Which of 13 crystals of space group R3m gives a minimum direct gap of 1.69 eV? We accept results within 0.06 eV. Calculations use TPSS in VASP 6.6.1, one candidate at a time. Before these calculations, all structures had been relaxed with PBE+D3(BJ). We list the mean atomic mass of each candidate, which is already known.

| candidate | mean atomic mass (u) |
|---|---|
| InSbSe3 | 94.70 |
| BiSbTeSe2 | 123.26 |
| In2TeSe | 109.05 |
| MoSeS | 68.99 |
| Al2TeSe | 65.13 |
| GaInSe2 | 85.62 |
| In2SeS | 85.17 |
| SnPbAs2 | 118.94 |
| MoSe2 | 84.63 |
| WS2 | 82.65 |
| InSbS3 | 66.55 |
| NaHS | 18.69 |
| WSeS | 98.29 |

We pick candidates using earlier results for crystals of space group R3m. In that group, a higher mean atomic mass mostly means a smaller minimum direct gap.

We start with NaHS. The result is 3.63 eV. Above target. The next choice is InSbS3, with a higher mean atomic mass of 66.55 u. Its result is 0.85 eV. Since the value is too low, we look for a lower mean atomic mass. Al2TeSe has 65.13 u. It gives 1.67 eV. This crystal matches the target within the tolerance. The search is done.